### Finding the right minimum direct gap among crystals that contain tin

The task: among 14 crystals that contain tin, find one whose minimum direct gap is 2.07 eV, within 0.09 eV. We run PBE in CP2K 2026.2 for one crystal at a time.

Here is the formation energy of each candidate, as found in earlier calculations.

| candidate | structure | formation energy (eV/atom) |
|---|---|---|
| TiSnSe4 | I-4 | -0.5601 |
| MgZnSiSnO6 | R3 | -1.9804 |
| CaSnS3 | R3m | -0.7493 |
| BaSnO3 | P6_3/mmc | -1.8752 |
| SnPSe3 | P2_1/c | -0.2413 |
| SnTeO4 | Cmmm | -1.0079 |
| PtSnSe4 | Imma | -0.3706 |
| ZrSnO4 | C2 | -2.1742 |
| HfSnS4 | I4_1/a | -0.8276 |
| ZrTiSn2O6 | Pmm2 | -2.3261 |
| SnPbB12 | P4/mmm | 0.1587 |
| TiGe2SnO6 | Pmm2 | -1.6255 |
| K4SnS4 | P-43m | -0.9465 |
| GeSnTeSe | P1 | -0.2462 |

We can lean on earlier results for crystals that contain tin. In those, crystals with a higher formation energy mostly had a smaller minimum direct gap. The choice follows this trend.

1. We start with GeSnTeSe. The result is 0.22 eV.
2. Too low. The next candidate should have a lower formation energy. We choose BaSnO3, whose formation energy is -1.8752 eV/atom, and get 2.43 eV.
3. A linear estimate through the last two points gives a formation energy of about -1.6098 eV/atom. Among the remaining crystals, TiGe2SnO6 is nearest (-1.6255 eV/atom). We get 2.05 eV.

This is the crystal we were looking for.